I search for the strain along [100] under uniaxial stress that gives Ni9Sn2Sb (I4/mmm) a density of 9.372 g/cm³ (tolerance 0.008 g/cm³), calculating with PBE in VASP 6.6.1. My calculations are restricted to -3, -1.5, 0, +1.5 and +3 %, so the answer has to come from those runs.

I start at 0 %, which gives 9.432 g/cm³. The last result is too high, and stretching a crystal usually lowers its density. I therefore chose +1.5 % as the next setting. Result: 9.396 g/cm³. From a straight line through the last two runs the target should lie at about +2.5 %. At +3 %, the closest I can use, I get 9.357 g/cm³. Neither +1.5 % nor +3 % gets within the tolerance of the target, although 9.372 g/cm³ lies between their results and no setting lies between them. I record +3 % as closest, at 9.357 g/cm³. By linear interpolation, 9.372 g/cm³ would be reached at about +2.4 %.

The table below gives every run in the order it was made.

```
strain (%)  density (g/cm³)
0                     9.432
1.5                   9.396
3                     9.357
```